Which of the crystals of three elements has the minimum direct gap I need

This page records a search among 15 crystals of three elements for a minimum direct gap of 4.5 eV (tolerance 0.2 eV). Calculations were done one by one with HSE03 in the unnamed code. Before these calculations, the structures had been relaxed with LDA.

The candidates, with their known mean atomic mass:

| candidate | structure | mean atomic mass (u) |
|---|---|---|
| ZrSi3O8 | Cmmm | 25 |
| MgGeN2 | R3m | 31 |
| MgSiN2 | R3m | 20 |
| GaAlN2 | P-4m2 | 31 |
| GaAlAs2 | P-4m2 | 62 |
| Ga2BiN3 | P3m1 | 65 |
| CaCo2O4 | spinel | 32 |
| In2CS | R3m | 68 |
| Pb3TeS2 | I4/mmm | 136 |
| ZrHf3O8 | Cmmm | 63 |
| TiSnS4 | I-4 | 49 |
| ZnCd3Te4 | P-43m | 114 |
| MgSnN2 | R3m | 43 |
| ZrGe3O8 | Cmmm | 36 |
| ScGa2N3 | P3m1 | 38 |

The choice follows a trend seen earlier among crystals of three elements, where a higher mean atomic mass mostly goes with a smaller minimum direct gap.

I started with ScGa2N3, which gives 3.4 eV. Since the result is below the target, I picked ZrSi3O8, with a lower mean atomic mass of 25 u. Its result is 4.5 eV. That matches the target of 4.5 eV within the tolerance, so this crystal is the one, found after two runs.